Which of 12 scandium vacancies has a defect formation energy of 4.33 eV, to within 0.40 eV? Each candidate is calculated in turn with MACE-MPA-0 in MACE. The candidates and their outward shift of the neighbours, taken from earlier calculations, are shown below.

| candidate | crystal structure | defect | mean outward shift of neighbours (Å) |
|---|---|---|---|
| LaSc2GaO6 | R3 | Sc vacancy (site 2 of 2), cell of 39 atoms | 0.299 |
| YScAlN3 | C2/m | Sc vacancy (site 1 of 2), cell of 35 atoms | 0.139 |
| YScO3 | C2/m | Sc vacancy, cell of 29 atoms | 0.288 |
| ScTiN2 | R-3m | Sc vacancy, cell of 27 atoms | 0.095 |
| ScAg | CsCl type | Sc vacancy, cell of 31 atoms | 0.080 |
| Sc2AlN3 | Cmcm | Sc vacancy (site 1 of 2), cell of 23 atoms | 0.091 |
| ScAl2 | cubic Laves | Sc vacancy, cell of 23 atoms | 0.004 |
| YSc2GaN4 | Pmmm | Sc vacancy, cell of 31 atoms | 0.134 |
| ScAlCu2O4 | P-3m1 | Sc vacancy, cell of 31 atoms | 0.126 |
| Sc2InN3 | C2/m | Sc vacancy (site 2 of 3), cell of 23 atoms | 0.131 |
| Sc3AlGa2N6 | Cm | Sc vacancy (site 1 of 3), cell of 35 atoms | 0.164 |
| ScAgO2 | P6_3/mmc | Sc vacancy, cell of 31 atoms | 0.282 |

For scandium vacancies, previous results suggest that the defect formation energy is mostly higher when the outward shift of the neighbours is larger, and the candidates are chosen with this in mind. The Sc vacancy in ScAlCu2O4 is tried first and gives 9.47 eV. The result exceeds the target, so a crystal with a smaller outward shift of the neighbours is needed. The Sc vacancy in ScAg, with 0.080 Å, gives 1.85 eV. On a linear estimate, the target corresponds to an outward shift of the neighbours near 0.095 Å. Among the remaining crystals the Sc vacancy in ScTiN2 is closest, at 0.095 Å, and its result is 4.05 eV. That matches the target of 4.33 eV, and the search stops after three runs.